The search covers 10 crystals that contain strontium, looking for one with a formation energy of -1.910 eV/atom, within 0.090 eV/atom. Each candidate is calculated separately with PBEsol in the unnamed plane-wave code. The following table lists the known mean atomic mass of each candidate.

```
candidate	structure	mean atomic mass (u)
SrHfAl2O6	Imm2	41.6
Sr2CrHgS4	P4/mmm	69.5
SrMgO2	Cmcm	36.0
SrSnS3	P6_3/mmc	60.5
Sr2ZrPdO6	Fm-3m	46.9
Sr2SiGeO6	Fm-3m	37.2
Sr2VReS6	Fm-3m	60.5
Sr2NiTeO6	I4/m	45.8
Sr2NiCuSb2	P-6m2	90.2
SrCaTi2O6	Fm-3m	31.9
```

Earlier results for crystals that contain strontium show that those with a higher mean atomic mass mostly have a higher formation energy. This guides the choice of the next candidate. Calculated first, Sr2SiGeO6 yields a formation energy of -2.607 eV/atom. That is too low, so the next candidate should have a higher mean atomic mass: Sr2NiTeO6, at 45.8 u. It gives -1.903 eV/atom. That is close enough to the target to end the search, after two runs, with this crystal.